Among 10 crystals that contain ruthenium, you look for a maximum zone-centre phonon frequency without LO shift of 205 cm⁻¹, with a tolerance of 20 cm⁻¹. The calculations run one by one in UPET with PET-MAD-S 1.6.

Previous calculations supply the volume per atom of all candidates, listed below.

\begin{tabular}{lr}
\hline
candidate & volume per atom (Å³) \\
\hline
RhRu3 (P-6m2) & 13.556 \\
Sc2Cu3Ru3C2 (P4mm) & 13.078 \\
TiAlRu2 (Heusler) & 13.867 \\
NbRu2 (cubic Laves) & 15.370 \\
TiInRu2 (P4/mmm) & 15.527 \\
RuWC2 (P3m1) & 12.270 \\
NbCuPtRu (P4mm) & 14.748 \\
ZrRuTe (half-Heusler) & 20.811 \\
RuSiGe (P4/nmm) & 15.126 \\
TaNbRu6 (P4/mmm) & 14.556 \\
\hline
\end{tabular}

We pick candidates with a simple rule that holds for crystals that contain ruthenium: a larger volume per atom usually comes with a lower maximum zone-centre phonon frequency without LO shift.

1. For RhRu3, the first candidate, you obtain 240 cm⁻¹.
2. The result lies above the target. You move to a larger volume per atom and pick TiAlRu2 (13.867 Å³), which yields 315 cm⁻¹.
3. Contrary to the rule, TiAlRu2 moves away from the target. So the volume per atom is only part of the picture, and the search goes on. To bring the value down, you take RuSiGe, with a larger volume per atom (15.126 Å³), and obtain 417 cm⁻¹.
4. The result for RuSiGe moves away from the target, against the rule of thumb, so the volume per atom is not all that counts. The search continues. Since the value exceeds the target, TiInRu2 comes next, with a larger volume per atom of 15.527 Å³. It gives 301 cm⁻¹.
5. The value is too high. Next is ZrRuTe, whose volume per atom of 20.811 Å³ is larger, and the result is 211 cm⁻¹.

The value is close enough to 205 cm⁻¹, so this crystal is the answer.